Among 11 films with (11-20) faces that contain arsenic, one with an ionisation energy of 5.32 eV, within 0.04 eV, is sought. The ionisation energy is obtained with PBEsol in CP2K 2026.2, one candidate per run. The calculations use geometries relaxed earlier with r2SCAN.

For each candidate, the band gap from earlier calculations is given below.

| candidate | crystal structure | film | band gap (eV) |
|---|---|---|---|
| Al2SbAs(11-20) | P3m1 | 8.4 Å | 1.33 |
| Ga2SbAs(11-20) | P3m1 | 4.2 Å | 1.47 |
| Al2In3As3P2(11-20) | R3m | 8.3 Å | 1.27 |
| GaInAs2(11-20) | P3m1 | 10.4 Å | 0.88 |
| AlGa4Sb2As3(11-20) | R3m | 4.1 Å | 1.38 |
| Al5As3P2(11-20) | R3m | 4.0 Å | 2.09 |
| PdAs2O6(11-20) | P-31m | 4.9 Å | 1.49 |
| Ga2In3As3P2(11-20) | R3m | 4.1 Å | 1.65 |
| Ga3In2As4P(11-20) | R3m | 6.1 Å | 0.36 |
| Ga2BAs3(11-20) | P3m1 | 7.7 Å | 0.70 |
| BaAgAs(11-20) | P6_3/mmc | 4.6 Å | 0.84 |

For films with (11-20) faces that contain arsenic, earlier results link a larger band gap with a higher ionisation energy in most cases. Candidates are picked on that basis.

The first candidate is PdAs2O6(11-20), with an ionisation energy of 7.30 eV. Above target. Next is Ga3In2As4P(11-20), chosen for its smaller band gap (0.36 eV), with the result 5.04 eV. Fitting a straight line to the last two points gives a target band gap near 0.50 eV. Ga2BAs3(11-20), with 0.70 eV, is the nearest candidate left and gives 4.95 eV. The result for Ga2BAs3(11-20) moved away from the target, against the rule of thumb, so band gap alone does not decide the outcome. The search continues. Since the value is below the target, a crystal with a larger band gap is chosen next. This is GaInAs2(11-20) (0.88 eV), which gives 5.01 eV. The value falls short of the target, so the search moves to a larger band gap. Al2In3As3P2(11-20), at 1.27 eV, gives 5.35 eV. The result matches the target of 5.32 eV within the tolerance, so this crystal is the one sought.